### Target minimum direct gap of AlInO3 (P6_3/mmc) and the corresponding pressure

Calculations with PBE+D2 in Quantum ESPRESSO were used to find the pressure at which AlInO3 (P6_3/mmc) attains a minimum direct gap of 2.475 eV, within 0.020 eV. The crystal structures had previously been relaxed with PBE. Only the values 0, 3, 6 and 9 GPa can be sampled in the calculations.

The search was begun at 6 GPa, where 2.705 eV was obtained. As the value was too high and the direction of change was not yet known, a second run was made at 3 GPa. It gave 2.589 eV.

A linear estimate from the last two runs places the target near 0.1 GPa. The run was made at 0 GPa, the closest setting available, and gave 2.467 eV. The target of 2.475 eV was thus met within the tolerance, and no further runs were made.